Adjusting biaxial strain in the (100) plane to reach a chosen maximum zone-centre phonon frequency without LO shift in TiAl (P4/mmm)

The question was at which biaxial strain in the (100) plane the maximum zone-centre phonon frequency without LO shift of TiAl (P4/mmm) came to 295.94 cm⁻¹, within 2.00 cm⁻¹. This was answered by PBEsol calculations in VASP. The runs were limited to -2.4, -1.2, 0, +1.2 and +2.4 %. No other settings were possible.

A first calculation at 0 % gave 308.70 cm⁻¹. Too high. With only one point the direction was not known, so a second run followed at −2.4 %, giving 330.76 cm⁻¹. The last two results, joined by a straight line, put the target near +1.4 %. The next run was at +1.2 %, the closest available, and gave 296.86 cm⁻¹. The search ended here, since the result was inside the tolerance. Total: three runs.